**Biaxial strain in the (001) plane required for a target mean nearest-neighbour distance in Ta2O5 (Cmmm)**

This entry documents a search for the biaxial strain in the (001) plane at which Ta2O5 (Cmmm) attains a mean nearest-neighbour distance of 1.963 Å (tolerance 0.003 Å), using PET-OMAD-S in UPET. Results exist for the settings -3, -1.5, 0, +1.5 and +3 % only. Intermediate settings were not computed.

At 0 %, the initial calculation yields 1.935 Å.
As stretching a crystal usually moves its atoms apart, and the value obtained so far was too low, the search continued with +3 %. The result was 1.965 Å.
The search therefore ends, having required two runs in total.
An interpolation between the runs places the exact value of 1.963 Å near +2.80 %.